In this example we had 11 crystals that contain gallium and wanted to find one with a band gap of 1.374 eV, within 0.050 eV. We calculated the band gap with rVV10 in the unnamed plane-wave code, one candidate at a time.

Before starting, we collected the volume per atom of every candidate from earlier calculations, as shown in the following table.

\begin{tabular}{lr}
\hline
candidate & volume per atom (Å³) \\
\hline
Ga5SbTe7Se2 (P3m1) & 27.887 \\
GaGeTe3 (P-31m) & 31.024 \\
Li3AlGa2Se3S3 (Cm) & 18.325 \\
Ga2IN (P3m1) & 22.546 \\
AlGaO3 (Cmc2\_1) & 10.332 \\
Ga2S5 (C2/m) & 21.983 \\
GaGe2SbTeSe4 (P3m1) & 25.883 \\
GaB2N3 (R32) & 11.146 \\
Al2Ga4As3I3 (Cm) & 29.300 \\
GaN (zinc blende) & 11.941 \\
TiGaCl6 (R3) & 23.890 \\
\hline
\end{tabular}

We used a trend seen in earlier results for crystals that contain gallium: those with a larger volume per atom mostly had a smaller band gap. This guided which candidate we picked.

We started with Al2Ga4As3I3. Its band gap was 0.000 eV. Too low. We moved to a crystal with a smaller volume per atom and chose Li3AlGa2Se3S3, at 18.325 Å³. Its result was 0.602 eV. We were below the target. Following the rule of thumb, we tried GaN, whose volume per atom of 11.941 Å³ is smaller. The result was 1.363 eV. The value lay within the tolerance, so this crystal was the one, and the search was complete after three runs.